Among 14 crystals that contain nitrogen, we seek one whose minimum direct gap equals 3.165 eV within 0.100 eV. The minimum direct gap is computed with PBEsol in Quantum ESPRESSO, for a single candidate per run.

Previous calculations provide the volume per atom of all candidates, and we summarise them in the table that follows.

```
candidate  structure  volume per atom (Å³)
YAl3Ga2N6       P3m1                  11.9
Ca2AuN           R3m                  19.5
GaInN2        Pna2_1                  13.3
ScBiN2          C2/m                  13.9
SrCa2SbN      P4/mmm                  23.8
LiSiNO        Pca2_1                   9.8
AlInBN3         P2_1                   9.9
MgTiN2          R-3m                   9.7
Sc3BN4          C2/m                  10.0
Al2BN3         I-4m2                   8.8
SrCN2           R-3m                  16.8
YScGaN3         Cmmm                  11.9
YAl3N4            Cm                  12.2
YAlInN3         I4mm                  12.0
```

The choice is guided by earlier results for crystals that contain nitrogen. In those, crystals with a larger volume per atom mostly show a smaller minimum direct gap. For YScGaN3, the first candidate, the minimum direct gap is 0.511 eV. The result is below the target. We therefore choose a candidate with a smaller volume per atom, namely Al2BN3 (8.8 Å³), and obtain 3.143 eV. This value matches the target of 3.165 eV, so the crystal is the one sought, and we stop here.